# Lattice parameter c of Pb3SeS2 (I4/mmm) as a function of share of Pb replaced by Sn

At which share of Pb replaced by Sn does the lattice parameter c of Pb3SeS2 (I4/mmm) equal 17.82 Å, within 0.02 Å? The question is answered by PBEsol calculations in the unnamed code. Runs are restricted to the settings 0, 16.7, 66.7, 83.3 and 100 %.

The first run, at 16.7 %, gives 17.79 Å.
This value is too low, and a single run does not show which way to go. A second run is therefore made at 0 %, giving 17.87 Å.
No setting was found. The results for 0 % and 16.7 % enclose the target of 17.82 Å without either lying within the tolerance. A straight line between them meets the target at about 10 %. Of the two, 16.7 % gives the nearer value, 17.79 Å.